# Computational search for a given density in crystals that contain nitrogen

Among 13 crystals that contain nitrogen, one with a density of 4.76 g/cm³, within 0.30 g/cm³, is sought. The density is calculated for one candidate at a time at the PBE level with VASP.

Known values of the mean atomic mass are given for all candidates in the following table.

\begin{tabular}{lr}
\hline
candidate & mean atomic mass (u) \\
\hline
CrFeCN (P3m1) & 33 \\
WMo2N3 (Cm) & 70 \\
TiMoN2 (Cc) & 43 \\
Hf3CN2 (Immm) & 96 \\
Ga3AlN4 (Cmmm) & 37 \\
HfNb3N4 (Pm-3m) & 64 \\
In2SbN (R-3m) & 91 \\
ScTiN2 (P4/nmm) & 30 \\
Ti2CN (Pmmm) & 30 \\
Y4Sc2InBN8 (Pm) & 43 \\
Hf5CN4 (R-3m) & 96 \\
Zr2Nb3N5 (R-3m) & 53 \\
TaNb4N5 (Amm2) & 62 \\
\hline
\end{tabular}

Candidates are selected on the basis that, for crystals that contain nitrogen, earlier results mostly link a higher mean atomic mass with a higher density.

The first candidate, Ga3AlN4, yields a density of 6.43 g/cm³. As the result is too high, ScTiN2 is calculated next, its mean atomic mass of 30 u being lower. It yields 4.77 g/cm³. This result is within the tolerance, so this crystal was identified as the one sought.